# Finding the share of As replaced by Sb that sets the volume per atom of Al3Ga4InAs8 (Pm)

We look for the share of As replaced by Sb at which Al3Ga4InAs8 (Pm) has a volume per atom of 23.802 Å³, within 0.100 Å³. The runs use PBEsol in the unnamed plane-wave code. Calculations exist for 0, 12.5, 50, 75 and 100 % and for no other settings.

First run: 100 %, giving 29.493 Å³. The first run used an end setting and gave a value that was too high. Only settings on one side remain. The next is 75 %, which gives 27.860 Å³. A straight line through the last two runs reaches the target near 13 %. The closest available setting is 12.5 %, which gives 24.114 Å³. Still short of the target. We go on to 0 %, which gives 23.372 Å³. No setting meets the target. 0 % and 12.5 % are neighbours, and the target of 23.802 Å³ lies between their results. Neither is within the tolerance. The closest is 12.5 %, with 24.114 Å³. A straight line between the two reaches 23.802 Å³ at about 7 %.